At which pressure does Zr2SN2 (P6_3/mmc) reach a lattice parameter c of 12.632 Å, within 0.006 Å? I worked this out with PBEsol calculations in VASP 6.6.1. Runs are possible at 0, 1.5, 3 and 4.5 GPa and at no setting in between.

The run at 0 GPa came first, with 12.719 Å. With the current value too high, and given that pressure usually shortens the lattice parameters, the sensible next step was 1.5 GPa. It produced 12.674 Å. A linear estimate from the last two runs gives about 2.9 GPa. Running at 3 GPa, the nearest setting available, gave 12.631 Å. This lands close enough to the target of 12.632 Å, and the search ended after three runs.

I have put every run mentioned above into the table below, listed in the order they were carried out.

| pressure (GPa) | c (Å) |
|---|---|
| 0 | 12.719 |
| 1.5 | 12.674 |
| 3 | 12.631 |